Strain along [100] under uniaxial stress as a means of setting the mean nearest-neighbour distance of MgZn2HgTe4 (P-4m2)

We seek the strain along [100] under uniaxial stress at which the mean nearest-neighbour distance of MgZn2HgTe4 (P-4m2) equals 2.7284 Å to within 0.0005 Å. The calculations use PET-OMat-S as implemented in UPET 0.3.1. Runs are limited to -2.25, -1.5, -0.75 and 0 %, and no intermediate settings are available.

The first run, at 0 %, gives 2.7316 Å. Physically, stretching a crystal usually moves its atoms apart. As the value so far is too high, the next run was made with -1.5 %, which yields 2.7248 Å. The last two results define a straight line that meets the target at about -0.71 %. At -0.75 %, the nearest setting available, the value is 2.7285 Å. With 2.7285 Å at -0.75 %, the target is reached, and the search stops after three runs.

The table below gives the complete set of runs described here, in chronological order.

```
strain (%)  mean nearest-neighbour distance (Å)
0                                        2.7316
-1.5                                     2.7248
-0.75                                    2.7285
```